This problem asks for the strain along [0001] under uniaxial stress that brings the band gap of GeC (P6_3/mmc) to 0.69 eV, within 0.02 eV. Each run is an HSEsol calculation in VASP 6.6.1. The geometries used here come from a relaxation carried out beforehand with r2SCAN+rVV10. Calculations can be carried out only at the following settings: -3.6, -2.4, -1.2 and 0 %.

Starting at 0 %, the calculation gives 1.00 eV.
The first run, at the extreme setting, gave a value that was too high, which leaves only one direction open. The run at −2.4 % comes next and yields 0.80 eV.
The straight line through the two most recent results meets the target at roughly −3.7 %. At −3.6 %, the nearest setting available, the result is 0.69 eV.
The target is thus met within the tolerance, and the search concludes after three runs.